## Mean nearest-neighbour distance of GaP (zinc blende) versus biaxial strain in the (001) plane: search for a target value

The aim is to find the biaxial strain in the (001) plane at which the mean nearest-neighbour distance of GaP (zinc blende) reaches 2.3795 Å, within 0.0020 Å. Calculations with PBEsol in SIESTA are used. The available settings are limited to 0, +1.2, +2.4 and +3.6 %.

A first run at 0 % gives 2.3676 Å. Because stretching a crystal usually moves its atoms apart, a value that is too low points to the next setting, +1.2 %. It gives 2.3783 Å. This is within tolerance of the target, 2.3795 Å, and the search ends after two runs.